## Which of the films that contain zinc had the wanted surface energy

We looked among 11 films that contain zinc for one whose surface energy came to 0.20 J/m², within 0.04 J/m², calculating one candidate after another with r2SCAN in the unnamed plane-wave code. The mean nearest-neighbour distance of the candidates had been calculated before, and the values appear in the table below.

```
candidate          crystal structure    film  mean nearest-neighbour distance (Å)
MgZn2O3(010)                    Imm2   9.8 Å                                 1.92
ZnGeN2(11-20)                    R3m   9.7 Å                                 1.84
Zn2AuPd(110)                 Heusler   4.4 Å                                 2.66
ZnS(10-10)                    P6_3mc   4.4 Å                                 2.18
Sr2ZnCu2S2O2(100)             I4/mmm   4.0 Å                                 2.21
MgZn2Hg2Te5(100)               I-4m2   8.9 Å                                 2.68
Mg2Zn2HgSe5(100)               I-4m2   6.2 Å                                 2.48
Mg5Zn2O7(100)                   C2/m   9.4 Å                                 2.04
Sr2ZnAsP(100)                 Cmc2_1   8.4 Å                                 2.61
Y2ZnPt(110)                   P4/mmm  10.1 Å                                 2.91
ZnHg2Te3(010)                   Imm2   6.7 Å                                 2.70
```

Earlier results for films that contain zinc showed that those with a larger mean nearest-neighbour distance mostly had a lower surface energy, and this guided the choice.

The calculation for Sr2ZnCu2S2O2(100), the first candidate, gave 0.84 J/m².

Too high, and the search moved to a larger mean nearest-neighbour distance, choosing ZnHg2Te3(010) (2.70 Å), which gave 0.18 J/m².

This crystal met the target, and the search ended there.